**Tuning the band gap of C (diamond) by strain along [001] under uniaxial stress**

Here we look for the strain along [001] under uniaxial stress at which the band gap of C (diamond) equals 3.56 eV, within 0.04 eV, based on PBE calculations in FLEUR. Runs are available only at the following settings: -3, -2, -1 and 0 %.

Starting at 0 %, the calculation gives 4.13 eV.

Since the first value, taken at one end of the available settings, was too high, the remaining candidates all lie on a single side. Next comes −1 %, and it gives 3.86 eV.

A straight line through the last two runs reaches the target at about −2.1 %. The nearest available setting is −2 %, which gives 3.58 eV.

This meets the target: −2 %, with 3.58 eV.

The table below lists all of these runs in the order in which they were made.

| strain (%) | band gap (eV) |
|---|---|
| 0 | 4.13 |
| −1 | 3.86 |
| −2 | 3.58 |